Finding the strain along [110] under uniaxial stress that gives CrGa2Fe (P4/mmm) a set density

GPAW 26.7.0 calculations with PBE guide the search. The target is a density of 7.648 g/cm³ for CrGa2Fe (P4/mmm), within 0.004 g/cm³. We vary the strain along [110] under uniaxial stress. Only a fixed set of settings is available: 0, +0.8, +1.6 and +2.4 %.

Run one uses +1.6 % and yields 7.617 g/cm³. Our current result is too low. Because stretching a crystal usually lowers its density, we choose 0 % next. That run gives 7.674 g/cm³. A straight line through the last two runs reaches the target at about +0.73 %. The nearest available setting is +0.8 %. It gives 7.647 g/cm³. This meets the target of 7.648 g/cm³. The search ends.